At which biaxial strain in the (010) plane does the mean nearest-neighbour distance of Al7InP4N4 (Cm) reach 2.073 Å, within 0.001 Å? Calculations with PET-MAD-S 1.6 in UPET 0.3.1 answer this. Runs could be performed at 0, +1, +2 and +3 % and at no other settings.

To begin with, a run at +2 % gives 2.064 Å.

Here the value was too low, and stretching a crystal usually moves its atoms apart. The next setting chosen on that basis was +3 %, giving 2.073 Å. This meets the target: at +3 % the value is 2.073 Å, after two runs in all.